At which strain along [100] under uniaxial stress does the volume per atom of Al6CoIr5 (Cmmm) reach 13.32 Å³, within 0.01 Å³? Calculations with PET-OMat-S in UPET answer this. Calculations are available only at the following settings: -2, -1, 0, +1 and +2 %.

The search begins at 0 %, with a result of 13.39 Å³.
So far the result is too high. It is known that stretching a crystal usually gives it more volume. The search therefore continues with -2 % and obtains 13.29 Å³.
A straight line through the last two runs reaches the target at about -1.4 %. The nearest available setting is -1 %, which gives 13.34 Å³.
No available setting reaches the tolerance. The results for -2 % and -1 %, which are neighbours, lie on either side of the target of 13.32 Å³. Choosing the closer one gives -1 % with 13.34 Å³. On a straight line between them the target lies at about -1.4 %.